Transverse speed of sound among crystals of the CsCl type

Target: transverse speed of sound of 1.68 km/s, tolerance 0.05 km/s, among 10 crystals of the CsCl type. Transverse speed of sound is computed per candidate, using PET-OMat-S in UPET 0.3.1. Mean atomic mass, already available, per candidate:

```
candidate,mean atomic mass (u)
TiCu,56
ZrRu,96
LiMg,16
ZrCu,77
HfCu,121
ZnIr,129
ScRu,73
TiNi,53
CaAg,74
YHg,145
```

The choice follows a trend seen before in crystals of the CsCl type. A higher mean atomic mass there mostly means a lower transverse speed of sound.

ZnIr is run first and gives 2.35 km/s. This is too high, so a crystal with a higher mean atomic mass comes next: YHg, whose mean atomic mass is 145 u. It gives 1.68 km/s. The result is close enough to 1.68 km/s, so this crystal is the one. Search finished.